We ask at which biaxial strain in the (001) plane the mean nearest-neighbour distance of TiO2 (I4_1/amd) reaches 1.9688 Å, within 0.0007 Å, and answer this with PBE calculations in SIESTA 5.4.2. Runs are available at -3, -1.5, 0, +1.5 and +3 % and at no other settings.

Beginning at 0 %, we find 1.9482 Å.
The value so far is too low. Since stretching a crystal usually moves its atoms apart, the next run moved to +1.5 %, which gave 1.9692 Å.
This meets the target of 1.9688 Å within the tolerance, which concludes the search.
By interpolation between the runs, the setting for exactly 1.9688 Å is about +1.47 %.